Sought is the biaxial strain in the (001) plane that brings the mean nearest-neighbour distance of SiGe7 (P-4m2) to 2.453 Å, to within 0.001 Å, as calculated with MACE-MPA-0 in MACE 0.3.16. Runs can be done only at -2.4, -1.6, -0.8 and 0 %.

At -0.8 %, the first run gives 2.446 Å. Here the value is too low. It is known that stretching a crystal usually moves its atoms apart, so 0 % is chosen next. The run gives 2.453 Å. Here the result meets the target of 2.453 Å within the tolerance, and the search is finished.